### Searching crystals that contain aluminium for a given band gap

So we have 12 crystals that contain aluminium to pick from. Target band gap: 1.32 eV, tolerance 0.20 eV. Calculations are PBE in SIESTA, one crystal at a time. Structures first, then these numbers. The structures were relaxed with PBEsol. The table lists the mean atomic mass for each candidate. We have those numbers already.

| candidate | mean atomic mass (u) |
|---|---|
| AlNiCu2 (R-3m) | 53.2 |
| ZrAlNi (P-62m) | 59.0 |
| Y3AlO6 (R3) | 39.0 |
| YAlO3 (R3) | 32.8 |
| Ti2NbAl5Co4 (Pm) | 46.6 |
| Al3In2As3P2 (R3m) | 59.7 |
| TaAlGe2O6 (P4/mmm) | 44.9 |
| Al3In2P5 (Imm2) | 46.5 |
| Y3AlSi6N8O6 (Cm) | 27.9 |
| Sc2AlInO6 (Cm) | 32.8 |
| Al2CuIr (Cmme) | 77.4 |
| Al3Cu (P4/mmm) | 36.1 |

Earlier results on crystals that contain aluminium tell us something. Mean atomic masses and band gaps mostly move in opposite directions there. A higher mean atomic mass points to a smaller band gap. That guides the search. Let's begin with Al2CuIr. We get 0.00 eV. That's below the target. We go for a lower mean atomic mass: Al3In2As3P2, with 59.7 u. Result: 1.10 eV. The straight line through the last two results hits the target near 56.2 u in mean atomic mass. Of the crystals left, ZrAlNi is nearest, with 59.0 u. It comes out at 0.00 eV. With ZrAlNi we drifted away from the target. So there's more to it than the mean atomic mass. Let's continue. Since the value lies below the target, Al3In2P5 is chosen next for its lower mean atomic mass of 46.5 u. It yields 1.27 eV. This crystal fits. The search ends here.